The task is to find the biaxial strain in the (0001) plane at which GaBPN (P-6m2) has a density of 3.42 g/cm³, to within 0.01 g/cm³. I use LDA in Quantum ESPRESSO for the runs. Calculations can be run at -1, -0.5, 0, +0.5 and +1 %, but not at values in between or beyond these.

The run at 0 % comes first and gives 3.45 g/cm³. So far the result has been too high. Stretching a crystal usually lowers its density, which is why I chose +1 % for the next run. The result was 3.40 g/cm³. A linear estimate from the last two runs puts the target near +0.60 %, so I run at +0.5 %, the closest setting available. It gives 3.42 g/cm³. This result is close enough to the target of 3.42 g/cm³, and I end the search after three runs.